The search seeks, among 13 crystals that contain oxygen, one with a minimum direct gap of 4.89 eV to within 0.20 eV, calculating each candidate in turn with HSE03 in the unnamed code. Before these calculations, the structures were relaxed with PBEsol. For each candidate the mean atomic mass is known beforehand:

```
candidate	structure	mean atomic mass (u)
Hf3SnO8	Pmm2	65.2
ScTaO4	C2/c	48.3
ZrSiO4	Cmmm	30.6
WSnO5	Amm2	54.6
SrTi2PbO6	P4/mmm	48.7
Ba8Bi4H2O	I4/mmm	130.2
ZnAl2O4	spinel	26.2
Ba2HfTiO6	P4/mmm	59.7
GeO2	P6_222	34.9
TaVO4	Cmc2_1	49.3
ZrO2	I4_1/amd	41.1
TiO2	P3_221	26.6
ScNbO4	P-4m2	33.6
```

For crystals that contain oxygen, earlier results indicate that the minimum direct gap mostly falls as the mean atomic mass rises: a higher mean atomic mass usually means a smaller minimum direct gap. This informs the selection.

The first calculation, of ScNbO4, yields 3.35 eV. To raise the result, ZnAl2O4, with a lower mean atomic mass of 26.2 u, is calculated next: 5.71 eV. From the last two results, a linear estimate gives a mean atomic mass of about 28.8 u. The closest candidate left is ZrSiO4 (30.6 u), which gives 2.81 eV. Since the value is too low, TiO2 follows, with its lower mean atomic mass of 26.6 u. The result is 4.91 eV. The search ends here, as this crystal fulfils the requirement.